For Te2C (Pbcn), the pressure that brings the maximum zone-centre phonon frequency without LO shift to 1127.6 cm⁻¹ within 0.8 cm⁻¹ was sought through calculations with r2SCAN+D3(BJ) in the unnamed code. The settings available for the runs are limited to 0, 0.5, 1 and 2 GPa.

The search was begun at 0.5 GPa, where 1130.2 cm⁻¹ was obtained.

The result exceeds the target. Since one run cannot indicate the direction, a further run was made at 1 GPa, which yielded 1128.1 cm⁻¹. As this falls within the tolerance, no further settings were examined.